### Share of Ag replaced by Na as a means of fixing the formation energy of Ag2GeS3 (Cmc2_1)

For Ag2GeS3 (Cmc2_1), the share of Ag replaced by Na is sought that gives a formation energy of −0.6492 eV/atom, with a tolerance of 0.0300 eV/atom. All runs use r2SCAN in GPAW 26.7.0. No setting other than 0, 25, 50, 75 and 100 % can be used in the runs.

At 100 % the first result is −0.9964 eV/atom. Since the result at the extreme setting was already too low, the search continues on the one remaining side with 75 %, which gives −0.8148 eV/atom.

On a linear estimate the target lies at about 52 %. Of the settings available, 50 % is nearest. It gives −0.6471 eV/atom. This meets the target of −0.6492 eV/atom: at 50 % the result is −0.6471 eV/atom, after three runs in all.